The volume per atom of NbVO4 (Cmmm) was calculated with UPET at the PET-OMat-S level for several values of the biaxial strain in the (100) plane, until a value of 11.45 Å³ was reached within 0.02 Å³. Runs can be performed only at the settings -1, -0.5, 0, +0.5 and +1 %, and no intermediate values are accessible.

The first calculation, performed at 0 %, yielded 11.62 Å³.

The value obtained so far was too high. Since stretching a crystal usually gives it more volume, the search moved to -1 %, which gave 11.44 Å³.

With this value, the target is reproduced within the tolerance, and the search was terminated.

Exactly 11.45 Å³ would be reached at approximately -0.944 %, as estimated by interpolation between the runs.